# Which strain along [001] under uniaxial stress gives CsSnI3 (cubic perovskite) the wanted mean nearest-neighbour distance

For CsSnI3 (cubic perovskite), the strain along [001] under uniaxial stress that gives a mean nearest-neighbour distance of 3.3470 Å, within 0.0020 Å, is sought here with PBEsol in CP2K. The accessible settings are limited to -2, -1, 0, +1 and +2 %, and no intermediate values can be run.

At 0 %, the first run gives 3.3780 Å. So far the result is too high, and stretching a crystal usually moves its atoms apart. This points to -1 % as the next setting, which yields 3.3628 Å. Drawing a straight line through the last two results points to about -2.0 %. At -2 %, the nearest setting available, the result is 3.3476 Å. This meets the target of 3.3470 Å within the tolerance, and no further runs are needed after three runs.